Among 16 crystals of three elements, one with a minimum direct gap of 2.94 eV within 0.10 eV is sought. r2SCAN calculations in the unnamed plane-wave code, one candidate at a time.

Earlier calculations give the formation energy of each candidate:

```
candidate     structure  formation energy (eV/atom)
SrMg2O3            Immm                     -2.9048
ScGa5N6            P3m1                     -0.8205
Mg2SnSe3           Immm                     -1.0455
Si4Ge5Sn          I-4m2                      0.0520
ScInO3           Pmn2_1                     -2.6485
HfGe3O8            Immm                     -2.2220
Na6BiSb           P-6m2                     -0.5378
Si2GeSn            P31m                      0.0916
TaIrGe     half-Heusler                     -0.6985
ZrSn3S8            R-3m                     -0.7884
Si7SnC8            P3m1                     -0.1385
Sc5InN6           P-3m1                     -1.8037
Na5AgTe3          P-62m                     -0.8083
Zn2HgTe3             P1                     -0.3018
AlGa4Sb5          I-4m2                     -0.2367
BaNb6O16           Amm2                     -2.9584
```

Among crystals of three elements, those with a higher formation energy have mostly had a smaller minimum direct gap in earlier results, which guides the search.

TaIrGe first. Its minimum direct gap comes out as 1.99 eV. Since the target is undershot, the next candidate is Sc5InN6, whose formation energy is lower at -1.8037 eV/atom, and it returns 1.65 eV. For Sc5InN6 the value went the wrong way, so formation energy is not the only factor. Continuing. Since the target is undershot, the next candidate is BaNb6O16, whose formation energy is lower at -2.9584 eV/atom, and it returns 2.87 eV. Close enough to 2.94 eV, so this is the crystal sought.